Setting the pressure to reach a chosen volume per atom in ScAlN2 (R3m)

At which pressure does the volume per atom of ScAlN2 (R3m) come to 12.07 Å³? We accept results within 0.05 Å³. The calculations use r2SCAN in VASP 6.6.1. The runs are limited to 0, 4, 8 and 16 GPa.

We begin with a run at 0 GPa. It gives 12.46 Å³.

The value so far is too high. We know that pressure lowers the volume per atom. So the next run used 4 GPa. It gave 12.18 Å³.

The last change was in the right direction. It was not enough, so we go on to 8 GPa. This gives 11.93 Å³.

4 GPa and 8 GPa are neighbouring settings. Their results enclose the target of 12.07 Å³. Still, both miss the tolerance. The nearer result is for 4 GPa, at 12.18 Å³. A straight line between them meets the target at about 5.8 GPa.

The next table shows every run in the order it was done.

```
pressure (GPa)  volume per atom (Å³)
0                              12.46
4                              12.18
8                              11.93
```